### Selecting one of the crystals of space group I4/mmm that contain oxygen by its Young's modulus

The search covers 8 crystals of space group I4/mmm that contain oxygen. The goal is a Young's modulus of 53.01 GPa, within 5.00 GPa. Each candidate is calculated in turn with PBE in SIESTA. For each candidate, the volume per atom is already known from earlier calculations. The values follow.

```
candidate  volume per atom (Å³)
MgZn2CdO4                 11.04
Sr4Sb2O                   31.11
BaO2                      17.25
K5NaAu2O2                 27.80
CaSc2CO2                  15.25
KNa5Au2O2                 21.17
Mg3Cu2O5                   9.72
Sr4As2O                   28.09
```

For crystals of space group I4/mmm that contain oxygen, earlier results link volume per atom and Young's modulus. A larger volume per atom usually comes with a lower Young's modulus. The next candidate is chosen on this basis.

First comes BaO2, with a Young's modulus of 85.23 GPa. The result lies above the target. Next is KNa5Au2O2, with a larger volume per atom of 21.17 Å³. It gives 53.84 GPa. This is the crystal that was sought. The search ends.